Finding the thickness of a film with (11-20) faces for a target electron affinity in CdZnS2 (R3m)

Target: an electron affinity of 3.65 eV ± 0.02 eV for CdZnS2 (R3m), by adjusting the thickness of a film with (11-20) faces. Calculations: PBEsol, VASP. Settings available for runs: 3.9, 5.9, 7.9 and 9.8 Å. Intermediate values are not covered.

The first run, at 7.9 Å, gives 4.06 eV. The result lies above the target. To find the direction, a second run at 9.8 Å follows, giving 4.12 eV. This step increased the distance to the target, so we try 3.9 Å instead and get 3.64 eV. This meets the target of 3.65 eV within tolerance, and the search ends after three runs in total.